This section determines, by PBEsol calculations in Quantum ESPRESSO 7.5, the pressure for which the minimum direct gap of Al7GaN8 (Cm) is 3.849 eV, within 0.010 eV. The admissible settings for a run are limited to 0, 2.5, 5 and 7.5 GPa.

The initial run is made at 0 GPa and gives 3.754 eV.

The value from the first run was too low, and that run already used an extreme setting. So the search can only go one way. 2.5 GPa comes next and gives 3.851 eV.

This satisfies the tolerance. In total the search comprised two runs.

An interpolation between the runs gives about 2.45 GPa for exactly 3.849 eV.